### Tuning of CaHfO3 (cubic perovskite) toward a target change in volume per atom by means of the pressure

Runs at different values of the pressure were performed with PBEsol in VASP in order to bring the change in volume per atom of CaHfO3 (cubic perovskite) to -3.65 %, within 0.30 %. The set of settings for which runs are possible is limited to 3, 6, 9 and 12 GPa.

At 12 GPa, a value of -5.75 % is obtained. A value that was too low was obtained at the extreme setting used first, so that only one side of the range was left to be searched. The calculation with 6 GPa gave -3.09 %.

A setting between 6 GPa and 12 GPa is required, since the target lies between their results. At 9 GPa, -4.47 % is obtained. The target of -3.65 % lies between the results for 6 GPa and 9 GPa, which are neighbouring settings, but neither result is within the tolerance. The closest is 6 GPa, with -3.09 %. Linear interpolation between the two results reaches the target at about 7.2 GPa.